Minimum direct gap among crystals of two elements

The question addressed here is which of 12 crystals of two elements has a minimum direct gap of 1.730 eV, within 0.200 eV. The minimum direct gap is calculated for one candidate at a time with r2SCAN+D3(BJ) in GPAW. The calculations rest on crystal structures obtained beforehand by relaxation with PBE.

Each candidate's mean atomic mass has been determined previously and is shown below.

```
candidate	mean atomic mass (u)
AlN (zinc blende)	20.49
AlP (wurtzite)	28.98
InP (R-3m)	72.90
GeO2 (P3_121)	34.88
SiC (wurtzite)	20.05
AlSb (wurtzite)	74.37
LiI (rock salt)	66.92
GeO2 (R32)	34.88
CO2 (R32)	14.67
ZnSe (wurtzite)	72.18
Ga2Se3 (Cc)	75.27
AlSb (zinc blende)	74.37
```

Among crystals of two elements, previous calculations indicate that a higher mean atomic mass generally accompanies a smaller minimum direct gap. The search is directed accordingly.

1. The search begins with GeO2 (P3_121), for which the calculation gives 3.931 eV.
2. As the result is too high, ZnSe is chosen next, its mean atomic mass of 72.18 u being higher. It produces 1.753 eV.

This crystal is therefore the one sought, and the search concludes.